We set out to find which share of Sn replaced by Pb gives CsSnI3 (P4/mbm) a lattice parameter c of 6.4655 Å, within 0.0050 Å, by calculating with PBE in Quantum ESPRESSO. The calculations can only be run at a fixed set of settings, however: 0, 25, 50, 75 and 100 %.

A first calculation at 100 % comes out at 6.5067 Å. The search began at an extreme setting, and the result came out too high. That leaves settings on one side only. Trying 75 % next gives 6.4803 Å. A linear estimate from the last two runs points to roughly 61 %, so the next run is at 50 %, the nearest available, giving 6.4530 Å. The search ends without a match. The target of 6.4655 Å lies between the results for 50 % and 75 %, which are neighbouring settings, but neither comes within the tolerance. The closer of the two is 50 %, at 6.4530 Å, and a straight line between the two results would reach the target at about 61 %.